Using PBEsol in Quantum ESPRESSO, we look for the strain along [010] under uniaxial stress at which TiNbN2 (C2/m) reaches a density of 7.02 g/cm³, allowing a deviation of 0.01 g/cm³. The calculations can only be run at the following settings: -1.5, -0.75, 0, +0.75 and +1.5 %.

We start at 0 % and obtain 7.07 g/cm³. Our current result is too high. We know from physics that stretching a crystal usually lowers its density. This points to +1.5 % as the next setting, and the calculation gives 7.02 g/cm³. This result is close enough to the target of 7.02 g/cm³, and the search stops after two runs.